Search for the pressure that brings the lattice parameter a of MgZnSe2 (R-3m) to 3.7953 Å, within 0.0010 Å. The values are calculated with PET-MAD-S 1.6 in UPET. The set of possible settings is fixed. It consists of 0, 0.5, 1 and 1.5 GPa.

A first calculation at 0 GPa yields 3.8203 Å.

Because pressure usually shortens the lattice parameters and the current value is too high, the next setting to try is 0.5 GPa. This yields 3.8115 Å.

From the last two runs, a straight line puts the target at about 1.42 GPa. At 1.5 GPa the value is 3.7946 Å.

The target was 3.7953 Å. This result is within the tolerance, so the search ends.